Finding the thickness of a film with (110) faces at which InN (zinc blende) reaches a set electron affinity

The question is at which thickness of a film with (110) faces the electron affinity of InN (zinc blende) comes to 4.717 eV, within 0.020 eV. The runs use r2SCAN in VASP 6.6.1. Calculations can be done at 5.4, 8.9, 12.5 and 16.1 Å and at no other setting.

First run at 12.5 Å. Result: 4.830 eV. The value is too high. One run does not show the direction. A second run at 5.4 Å gives 4.519 eV. The target lies between the results at 5.4 Å and 12.5 Å. The next run is at 8.9 Å, between them. It gives 4.722 eV. The result is close enough to the target. No further run is needed.